Searching films that contain palladium for a given work function

Which of the 11 films that contain palladium has a work function of 4.172 eV, give or take 0.040 eV? I checked one candidate at a time with r2SCAN calculations in VASP.

For each candidate, the mean nearest-neighbour distance is known from previous calculations:

| candidate | crystal structure | film | mean nearest-neighbour distance (Å) |
|---|---|---|---|
| Pd2As(10-10) | P-62m | 5.8 Å | 2.5113 |
| NiPdGe2(010) | Pmc2_1 | 6.0 Å | 2.4182 |
| Ti2PdPtSi2(100) | Pmn2_1 | 7.6 Å | 2.4527 |
| CaPd2As2(100) | I4/mmm | 8.6 Å | 2.5790 |
| Cs2PdPt2Se4(110) | Fmmm | 11.4 Å | 2.6959 |
| PdIrGe(100) | P4/nmm | 9.6 Å | 2.4401 |
| Pd4Se(001) | P-42_1c | 5.6 Å | 2.4034 |
| PdRuGe2(010) | Pmn2_1 | 11.6 Å | 2.4862 |
| LiMgPdSn(110) | F-43m | 6.8 Å | 2.7105 |
| PdTeSe(11-20) | P3m1 | 7.8 Å | 2.5780 |
| PdPtSi(010) | Amm2 | 3.7 Å | 2.3389 |

Among films that contain palladium, a larger mean nearest-neighbour distance has mostly gone with a smaller work function in earlier results. That steered which candidate I picked next.

I started with Pd2As(10-10), which gave 4.700 eV. Since the result was too high, I moved to a crystal with a larger mean nearest-neighbour distance, LiMgPdSn(110) (2.7105 Å), and got 3.914 eV. Too low, so I picked CaPd2As2(100), whose mean nearest-neighbour distance of 2.5790 Å is smaller. Its result was 4.141 eV. Since this is within the tolerance, this crystal is the answer, found after three runs.